Goal: which of 12 crystals that contain germanium has a minimum direct gap of 1.03 eV, within 0.10 eV? Minimum direct gap calculated one candidate at a time, with r2SCAN in GPAW. Note on geometry. Relaxed earlier with PBE, a different method.

Candidates and their mean atomic mass, known in advance:

```json
[
  {"candidate": "Li8GePbO8 (Amm2)", "mean atomic mass (u)": 25.7},
  {"candidate": "Ru4SiGe3 (R3)", "mean atomic mass (u)": 81.3},
  {"candidate": "In2SiGeO7 (Cm)", "mean atomic mass (u)": 40.2},
  {"candidate": "Cd2GeSnO6 (R3)", "mean atomic mass (u)": 51.2},
  {"candidate": "HfSi2Ge3N8 (Pm)", "mean atomic mass (u)": 40.3},
  {"candidate": "TiGeO4 (Cmmm)", "mean atomic mass (u)": 30.7},
  {"candidate": "Si7Ge5 (P3m1)", "mean atomic mass (u)": 46.6},
  {"candidate": "SiGePbS6 (P2)", "mean atomic mass (u)": 55.6},
  {"candidate": "Sc2GeTe3Se (Imm2)", "mean atomic mass (u)": 89.2},
  {"candidate": "SiGe (P3m1)", "mean atomic mass (u)": 50.4},
  {"candidate": "TiGe2SnO6 (P4/mmm)", "mean atomic mass (u)": 40.8},
  {"candidate": "SiGeSn (Cm)", "mean atomic mass (u)": 73.1}
]
```

Earlier results on crystals that contain germanium: as the mean atomic mass rises, the minimum direct gap mostly falls. A higher mean atomic mass usually means a smaller minimum direct gap. This guides which candidate to try.

Run 1 is TiGe2SnO6. Its minimum direct gap comes out at 2.20 eV.

Over target, so higher mean atomic mass next. Candidate SiGeSn, mean atomic mass 73.1 u. Result: 0.28 eV.

From the last two results, a straight line points to a mean atomic mass of about 60.5 u. Ran SiGePbS6 (55.6 u): 0.45 eV.

This is below the target, so a crystal with a lower mean atomic mass is next: SiGe, with 50.4 u. It gives 0.97 eV.

This is the one. We stop here.